This memo tracks a search on Al3In2N5 (R-3m). The biaxial strain in the (0001) plane is varied until the minimum direct gap is 2.04 eV within 0.01 eV. All runs use LDA in CP2K. The crystal structures were relaxed beforehand with PBE. Runs are possible at -1.2, 0, +1.2 and +2.4 % only.

We begin at 0 % and get 2.11 eV.

Too high, and one point cannot show the trend. Second run at +2.4 %: 1.94 eV.

A straight line through the last two runs reaches the target at about +1.0 %. The nearest available setting is +1.2 %. It gives 2.04 eV.

This is within the tolerance. The search ends after three runs.